This search goes through 8 crystals that contain aluminium looking for an effective hole mass of 0.139 mₑ, within 0.010 mₑ. We run r2SCAN+rVV10 in the unnamed code on one candidate at a time. All geometries come from an earlier relaxation with r2SCAN. Earlier calculations already give the band gap of each candidate, listed below.

```
candidate       structure  band gap (eV)
Al5Ga2InAs2P6          P1          1.789
Al2GeO4F2            Pnma          5.191
AlGa4As5              R3m          1.111
Al2GaIn2As5           R3m          0.600
AlGa4P5               R3m          1.809
AlGa4Sb5              R3m          0.531
AlGa4N5               R3m          2.470
Al3Ga2In3As2P6         P1          1.463
```

For crystals that contain aluminium, past results suggest that a larger effective hole mass usually comes with a larger band gap. We pick candidates with that in mind.

Our first calculation, for Al5Ga2InAs2P6, gives 0.341 mₑ.

Too high. Going to a smaller band gap, we tried Al3Ga2In3As2P6 (1.463 eV) and got 0.314 mₑ.

The value is too high, so we went for AlGa4As5, which has a smaller band gap of 1.111 eV. It gives 0.142 mₑ.

So this is the crystal we were looking for, and the search ends after three runs.